For ZnGaTlO4 (R3m), which share of Ga replaced by Al gives a volume per atom of 12.59 Å³, within 0.03 Å³? I find out by running PBE calculations in VASP 6.6.1. Runs are available at 0, 33.3, 66.7 and 100 % and at no other setting.

My first run, at 0 %, gives 12.80 Å³. Too high on the first run, at a setting that cannot be pushed further: so the remaining candidates all lie on one side. The next run uses 33.3 % and gives 12.60 Å³. That is within the tolerance, which ends the search.